The thickness of a film with (100) faces at which NbWSi2Ge2 (C2/m) reaches a target mean nearest-neighbour distance

At which thickness of a film with (100) faces does the mean nearest-neighbour distance of NbWSi2Ge2 (C2/m) come to 2.5288 Å, within 0.0040 Å? Calculations with r2SCAN in VASP 6.6.1 are used to answer this. Calculations are available only at the following settings: 4.1, 8.1, 12.2 and 16.3 Å.

At 8.1 Å, the first run yields 2.5765 Å.

This is too high, and one run does not show which way to move, so a second run is made at 4.1 Å. It gives 2.5274 Å.

The result agrees with the target of 2.5288 Å within the tolerance, so the search stops here.